Using PBEsol in Quantum ESPRESSO 7.5, we calculate the bulk modulus of AlSb (zinc blende) at several settings of the pressure, looking for the one that gives 62.7 GPa within 0.4 GPa. Runs are available at 0, 0.5, 1 and 2 GPa and at no other settings.

To begin, we try 0 GPa. The result is 54.0 GPa. The value from the first run, made at the end of the range, is too low. The remaining settings all lie on one side, so 1 GPa comes next. It yields 58.3 GPa. The straight line through our last two points crosses the target near 2.02 GPa. Running at 2 GPa, the closest setting, gives 62.6 GPa. This result is close enough to the target, so the search stops after three runs.